## Finding the biaxial strain in the (0001) plane that gives ScAlInN3 (P3m1) the required mean nearest-neighbour distance

The question is at which biaxial strain in the (0001) plane the mean nearest-neighbour distance of ScAlInN3 (P3m1) reaches 2.1770 Å, within 0.0010 Å. We answer it with PBEsol calculations in VASP 6.6.1. Keep in mind that the calculations are available at -1, -0.5, 0, +0.5 and +1 % and at no other settings.

We start at 0 %. This gives 2.1707 Å. At this point the result is too low. It is known that stretching a crystal usually moves its atoms apart. Following that, the next run uses +1 %, and the value there is 2.1829 Å.

From a linear estimate through the last two points, the target should be reached at roughly +0.52 %. Running at the nearest setting, +0.5 %, gives 2.1768 Å. That result is close enough to the target, and the search ends.

For reference, every run is collected in the following table in the order it was carried out.

<table>
<tr><th>strain (%)</th><th>mean nearest-neighbour distance (Å)</th></tr>
<tr><td>0</td><td>2.1707</td></tr>
<tr><td>1</td><td>2.1829</td></tr>
<tr><td>0.5</td><td>2.1768</td></tr>
</table>